To find a crystal among 13 crystals with the Heusler structure with a maximum zone-centre phonon frequency without LO shift of 176.33 cm⁻¹ (within 5.00 cm⁻¹), I calculated candidates one at a time using MACE-MPA-0 in MACE.

The table lists the known mean atomic mass for each candidate.

| candidate | mean atomic mass (u) |
|---|---|
| FeRu2Si | 71.5 |
| AlCu2Pt | 87.3 |
| TbZn2Ga | 89.9 |
| LiInAg2 | 84.4 |
| Cd2RhW | 127.9 |
| NaLi2Pb | 61.0 |
| TiNi2Au | 90.6 |
| LiAg2Sb | 86.1 |
| MnCd2Rh | 95.7 |
| LiGa2Ag | 63.6 |
| LiZn2Ru | 59.7 |
| Ti2CdHg | 102.2 |
| CuRh2Sn | 97.0 |

For crystals with the Heusler structure, earlier results suggest that a higher mean atomic mass usually comes with a lower maximum zone-centre phonon frequency without LO shift, so the choice follows that trend.

First up is Cd2RhW, which gives 163.48 cm⁻¹. That is too low, so a crystal with a lower mean atomic mass comes next: Ti2CdHg, whose mean atomic mass is 102.2 u. It gives 172.47 cm⁻¹. This crystal matches 176.33 cm⁻¹ within tolerance, which ends the search.